### Strain along [001] under uniaxial stress required for a given density of Sn3Te2Se (I4/mmm)

For Sn3Te2Se (I4/mmm), the strain along [001] under uniaxial stress is varied until the calculated density equals 6.25 g/cm³ within 0.01 g/cm³. All runs use MS-B86bl in VASP. Calculations are available only at the following settings: 0, +0.5, +1 and +1.5 %.

The starting point is 0 %. The result there is 6.28 g/cm³. With the result too high, the next setting is chosen on the side indicated by physics: stretching a crystal usually lowers its density. The run at +1 % returns 6.22 g/cm³.

A straight line through the last two runs reaches the target at about +0.50 %. The nearest available setting is +0.5 %, which gives 6.25 g/cm³. This meets the tolerance, and the search is complete after three runs.